Runs at different values of the pressure were performed with PET-MAD-S 1.6 in UPET in order to bring the lattice parameter a of MgBi2O5 (Cmcm) to 4.1805 Å, within 0.0030 Å. Runs can be carried out at 0, 3, 6 and 9 GPa and at no other settings.

The first calculation, at 0 GPa, gives 4.2412 Å. The last value was found to be too high. This points to the side of 3 GPa, because pressure usually shortens the lattice parameters, and a value of 4.2146 Å was obtained with that setting.

A linear estimate from the last two runs places the target at about 6.8 GPa. The calculation is therefore performed at 6 GPa, the closest available setting, and yields 4.1949 Å. Assuming a linear dependence between the last two points, the target would be reached at about 8.2 GPa. At 9 GPa, the nearest setting available, 4.1802 Å is obtained. This result meets the target within the tolerance. The search was accordingly concluded, four runs having been made in all.